### The volume per atom of MnFeMo4B4 (P4/m) as a function of biaxial strain in the (001) plane, with a search for a target value

At which biaxial strain in the (001) plane does the volume per atom of MnFeMo4B4 (P4/m) reach 10.567 Å³, within 0.010 Å³? I answer this with SevenNet-0 calculations in SevenNet. My calculations cover 0, +1, +2 and +3 % and nothing else.

The first run, at 0 %, gives 10.533 Å³. The value so far is too low. Since stretching a crystal usually gives it more volume, I moved to +1 %, which gave 10.595 Å³. Between 0 % and +1 % there is no further setting to try, and the target of 10.567 Å³ lies between their results. Neither result is within the tolerance, so I report the closer one, +1 %, with 10.595 Å³. Linear interpolation suggests the target would be reached at about +0.5 %.